There are 8 crystals of space group P4/nmm to choose from, and the target is a mean nearest-neighbour distance of 2.640 Å, within 0.070 Å. Each candidate gets its own r2SCAN calculation in VASP 6.6.1.

The mean atomic mass of every candidate is already known and is listed below.

```
candidate   mean atomic mass (u)
SnPbTe2                   145.28
Na2InH4O4F                 20.65
Na2InH4IO4                 29.64
SrAgSBr                    76.86
NaSrP                      47.19
KMnBi                     101.01
CdHgO2                     86.25
RbCdSb                    106.55
```

Previous results offer a hint for crystals of space group P4/nmm: where the mean atomic mass is higher, the mean nearest-neighbour distance is mostly larger too.

First up is Na2InH4IO4, with a result of 1.444 Å. To bring the value up, a crystal with a higher mean atomic mass is chosen: RbCdSb, at 106.55 u. It gives 3.223 Å. By a linear estimate from the last two results, the target lies near a mean atomic mass of 81.35 u. The closest remaining candidate is SrAgSBr, at 76.86 u, which yields 2.871 Å. Going by a straight line through the last two results, the target should sit at a mean atomic mass of about 57.38 u. Next comes NaSrP (47.19 u), giving 2.810 Å. In the end, no crystal turned up. Between 29.64 u and 47.19 u is where the mean atomic mass of the sought crystal ought to fall, according to both the rule behind the search and the values obtained so far, but every candidate not yet tried lies outside that band. The best near miss was NaSrP, at 2.810 Å.